Finding the biaxial strain in the (0001) plane that gives RbBe2BO3F2 (R32) a chosen effective hole mass

The question here is at which biaxial strain in the (0001) plane the effective hole mass of RbBe2BO3F2 (R32) reaches 1.64 mₑ, within 0.04 mₑ. We answer it with PBEsol calculations in Quantum ESPRESSO 7.5. The available settings are limited to -3.6, -2.4, -1.2 and 0 %.

Starting at 0 %, the result is 2.52 mₑ. The first run already used a setting at one end of the range, and its result came out too high. That leaves only the settings on one side, so the next run uses −1.2 %, which gives 2.07 mₑ. The last two runs, joined by a straight line, put the target at roughly −2.3 %. At −2.4 %, the closest setting to that, the result is 1.83 mₑ. A linear estimate from the last two runs points to about −3.4 %. The nearest setting we can use is −3.6 %, and it gives 1.65 mₑ. The result is close enough to the target, so we are done after four runs.